**In2Ag4SnSb (Pmm2): finding the pressure that gives the wanted lattice parameter c**

We want the lattice parameter c of In2Ag4SnSb (Pmm2) to be 5.806 Å, give or take 0.020 Å. The setting we change is the pressure. Each run is a MACE-MPA-0 calculation in MACE 0.3.16. Only a fixed set of settings can be run: 0, 1.5, 3, 4.5 and 6 GPa.

We start at 0 GPa. The result is 6.300 Å. With the value too high, we look to what we know: pressure usually shortens the lattice parameters. This points to 3 GPa, which gives 6.039 Å. From the last two runs, a linear estimate puts the target at about 5.7 GPa. We take 6 GPa, the closest available. It gives 5.804 Å. That is within the tolerance, so the search stops here.

The following table sums up the runs. Rows follow the order in which they were made.

```
pressure (GPa)  c (Å)
0               6.300
3               6.039
6               5.804
```